Using PBEsol in the unnamed plane-wave code, we calculate the basal-plane product of resistivity and mean free path of 14 crystals of space group P4/mmm that contain platinum one by one until a value of 11.9 ×10⁻¹⁶ Ω m², within 0.7 ×10⁻¹⁶ Ω m², is found. Earlier calculations provide the Fermi velocity of each candidate, listed as follows.

```
candidate  mean Fermi velocity (×10⁵ m/s)
NbPtRh2                             3.802
TaAlPt2                             4.577
NiCu2Pt                             2.637
MgTaPt2                             6.460
AlCuPt2                             6.102
PdPt                                3.417
Al2PtRh                             5.920
MgNbPt2                             6.054
Ag2PtIr                             3.573
TiAl2Pt                             3.714
CdPt                               10.193
Al2PtIr                             8.888
Pt2WMo                              4.162
NbPtMo2                             5.189
```

For crystals of space group P4/mmm that contain platinum, earlier results indicate that the basal-plane product of resistivity and mean free path is mostly larger where the Fermi velocity is higher. This trend guides the search. The calculation begins with Ag2PtIr and yields 4.9 ×10⁻¹⁶ Ω m². Since the result falls short of the target, the next candidate has a higher Fermi velocity. This is Al2PtRh (5.920 ×10⁵ m/s), which gives 7.6 ×10⁻¹⁶ Ω m². From the last two results, a linear estimate suggests a Fermi velocity of about 9.658 ×10⁵ m/s. Among the remaining crystals, CdPt (10.193 ×10⁵ m/s) is closest, and its value is 12.2 ×10⁻¹⁶ Ω m². This matches the target of 11.9 ×10⁻¹⁶ Ω m², so the search ends with this crystal.